Task: find the biaxial strain in the (110) plane at which Ni3Pt (Cu3Au type) has a volume per atom of 11.952 Å³, within 0.030 Å³. The runs use PET-OMat-S in UPET. The choice of setting is limited to -2, -1, 0, +1 and +2 %.

We begin at +1 % and get 12.261 Å³. So far the value is too high. Since stretching a crystal usually gives it more volume, we move to -1 %. The result is 11.968 Å³. This is within the tolerance. The search ends.